One candidate at a time, r2SCAN+rVV10 calculations in the unnamed plane-wave code give the gap between filled and empty levels of 8 point defects in crystals that contain silicon, until one reaches 0.278 eV within 0.020 eV.

The table lists the distance to the site's neighbours of the candidates, taken from earlier calculations.

```
candidate,crystal structure,defect,mean distance to neighbours (Å)
Cd2Si2As3P,C2,"S-doped, cell of 32 atoms",2.4998
SiO2,P4_2/mnm,"Cr-doped, cell of 48 atoms",1.8649
Y2Si2O7,P2_1/m,"Fe-doped, cell of 44 atoms",1.7700
Si3N4,P6_3/m,"Pt-doped, cell of 42 atoms",1.9989
Si2Ge,P3m1,"As-doped, cell of 54 atoms",2.4401
TiSiC2,R3m,"Sc-doped, −1% biaxial strain in the (0001) plane, cell of 64 atoms",2.1387
SiC,P6_3mc,16.7% Mo,2.0351
SiS2,Ibam,"Fe-doped, cell of 48 atoms",2.1989
```

The choice is guided by earlier results for point defects in crystals that contain silicon: where the distance to the site's neighbours is larger, the gap between filled and empty levels is mostly smaller.

1. The gap between filled and empty levels of S-doped Cd2Si2As3P, the first candidate, comes out as 0.000 eV.
2. The result is too low. Next is Fe-doped SiS2, whose distance to the site's neighbours is smaller (2.1989 Å), giving 0.502 eV.
3. Too high, so we move to a larger distance to the site's neighbours: As-doped Si2Ge, with 2.4401 Å, gives 0.000 eV.

Of the values computed in three runs, the one for Fe-doped SiS2 (0.502 eV) came closest. By those results and the search rule, the wanted crystal should have a distance to the site's neighbours between 2.1989 Å and 2.4401 Å. No untried candidate falls there, so the search ends without a result.